# Finding the biaxial strain in the (0001) plane at which MgSnO3 (R-3) reaches a given volume per atom

We want to find the biaxial strain in the (0001) plane that brings the volume per atom of MgSnO3 (R-3) to 11.313 Å³, with a tolerance of 0.010 Å³, using SevenNet-0+D3(BJ) calculations in SevenNet. The setting cannot be varied freely here, because results can be obtained at -1.5, -1, -0.5 and 0 % and at no other values.

Starting at −1.5 %, we find 11.278 Å³. So far the value is too low. Since stretching a crystal usually gives it more volume, the next setting should lie on the side that corrects this, and we therefore try −1 %, which gives 11.342 Å³. The settings −1.5 % and −1 % are neighbours among those available, and the target of 11.313 Å³ lies between their results, yet neither result falls within the tolerance. The closer of the two is −1 %, with 11.342 Å³. A straight line drawn between the two results would reach the target at about −1.23 %.